Which pressure yields the wanted volume per atom in TaNb6N7 (R-3)

Which pressure gives TaNb6N7 (R-3) a volume per atom of 10.77 Å³? A deviation of up to 0.02 Å³ is accepted. The volume per atom is calculated with PET-OMat-S in UPET. Only 0, 3, 6 and 9 GPa are open to calculation.

At 9 GPa, the result is 10.72 Å³.
The value so far is too low. Since pressure lowers the volume per atom, the next setting is 6 GPa. It gives 10.83 Å³.
Result of the search: no setting fits. 10.77 Å³ sits between the values for the neighbours 6 GPa and 9 GPa, and both are too far off. The nearer is 9 GPa, at 10.72 Å³. Joining the two results by a straight line gives about 7.6 GPa.